For CoNiSe2 (P-3m1), I determine with PBEsol calculations in VASP the biaxial strain in the (0001) plane at which the mean nearest-neighbour distance comes to 2.4385 Å within 0.0020 Å. Calculations were feasible at -1, 0, +1 and +2 % and at no other setting.

A first calculation at +2 % results in 2.4507 Å. At this point my result was too high. It is known that stretching a crystal usually moves its atoms apart, so the next setting I chose was 0 %, and it yielded 2.4269 Å.

Drawing a straight line through the two most recent results, I place the target at about +1.0 %. The calculation at +1 %, the closest setting available, yields 2.4387 Å. This is close enough to 2.4385 Å to meet the tolerance, and I stopped there.